# Screening crystals that contain thallium for a target effective electron mass

Goal: find a crystal among 10 crystals that contain thallium with an effective electron mass of 0.381 mₑ ± 0.008 mₑ. Each candidate gets its own PBEsol run in Quantum ESPRESSO 7.5. From earlier calculations, the minimum direct gap of each candidate is already known:

| candidate | minimum direct gap (eV) |
|---|---|
| Tl3SbSe3 (R3m) | 0.81 |
| CaTlBr3 (cubic perovskite) | 3.62 |
| Tl3Br2Cl (P-6m2) | 1.70 |
| TaTl3Se4 (I-43m) | 2.01 |
| Tl3BiSe3 (R3m) | 0.62 |
| InTl2I3 (Cmmm) | 1.23 |
| KTlCl2 (P-3m1) | 3.54 |
| KTlO (C2/m) | 1.73 |
| NbTlPt (half-Heusler) | 0.70 |
| Tl2SnCl6 (Fm-3m) | 2.26 |

For crystals that contain thallium, previous results show the effective electron mass is mostly larger where the minimum direct gap is larger. We use this to pick the next candidate.

1. Starting with Tl2SnCl6, the calculated effective electron mass is 0.417 mₑ.
2. That's too high, so next is a crystal with a smaller minimum direct gap: TaTl3Se4, at 2.01 eV. It gives 0.587 mₑ.
3. With TaTl3Se4, the result moved off target despite its minimum direct gap. The search goes on. To bring the value down, we pick a crystal with a smaller minimum direct gap, NbTlPt at 0.70 eV. It gives 0.152 mₑ.
4. A straight line through the last two results puts the target at a minimum direct gap of about 1.39 eV. Among the remaining candidates, InTl2I3 comes nearest, at 1.23 eV. It gives 0.271 mₑ.
5. A linear estimate from the two most recent results suggests a minimum direct gap of approximately 1.72 eV. The nearest remaining candidate is KTlO, with 1.73 eV, which yields 0.383 mₑ.

This crystal fits the target of 0.381 mₑ. The search ends here.